At what share of Si replaced by B does CdSiP2 (I-42d) reach a maximum gap near the Fermi level of 1.55 eV, within 0.01 eV? To find out, I run calculations with r2SCAN in VASP. The calculations can be set up at 0, 6.25, 10 and 25 %, and at no other settings.

At 0 % the result is 1.61 eV. The starting point was the extreme setting, and the value it produced was too high. Because no setting lies further out, the remaining candidates are all on one side. Running 10 % gives 1.51 eV.

A straight line through the last two runs reaches the target at about 6.0 %. The nearest available setting is 6.25 %, which gives 1.55 eV. The result is within the tolerance, so no further runs are needed. The search took three runs in total.

The runs described so far are listed below in the order in which they were done.

| share replaced (%) | max. gap near the Fermi level (eV) |
|---|---|
| 0 | 1.61 |
| 10 | 1.51 |
| 6.25 | 1.55 |